**Finding the biaxial strain in the (010) plane that gives HfGe2SnO8 (Cmm2) the band gap I want**

The aim is to locate the biaxial strain in the (010) plane for which the band gap of HfGe2SnO8 (Cmm2) comes to 1.536 eV within 0.050 eV, using LDA in SIESTA. The crystal structures were relaxed beforehand with PBEsol. Keep in mind that the available settings are limited to -2.4, -1.2, 0, +1.2 and +2.4 %.

The first run, at +2.4 %, gives 1.033 eV. The first run used the setting at the very end of the range, and its result was too low, so the search continued with the settings on the only side left, beginning with +1.2 %. It gave 1.288 eV.

Following a linear estimate based on the last two runs, the target lies near 0.0 %. The nearest available choice, 0 %, gives 1.548 eV. The result is within the tolerance, which ends the search after three runs.